The aim is to find the strain along [1-100] under uniaxial stress that brings the volume per atom of CoCu (NiAs type) to 10.84 Å³, to within 0.01 Å³. Each run is a calculation with PBEsol in VASP. Calculations are available only at -0.8, 0, +0.8 and +1.6 %.

The first run, at +1.6 %, gives 10.94 Å³. The value found up to this point is too high. Stretching a crystal usually gives it more volume, so the search moves to 0 %, where the result is 10.87 Å³.

On a straight line through the last two runs, the target falls at roughly -0.69 %. The next run is therefore at -0.8 %, which gives 10.84 Å³. The result is within the tolerance, and with that the search is complete after three runs.